The task is to find the share of Al replaced by Ga at which the band gap of BaAl2O4 (P6_322) reaches 4.066 eV, within 0.040 eV. Calculations with LAK in VASP answer this. Before these calculations, all structures were relaxed with HSE06. Calculations are available only at 0, 25, 50, 75 and 100 %.

The search starts at 100 %. The result is 3.679 eV. The first run used an extreme setting. Its value was too low. Only settings on one side remain. The next run uses 50 %. It gives 4.082 eV. The result matches the target of 4.066 eV within the tolerance. No further run is needed.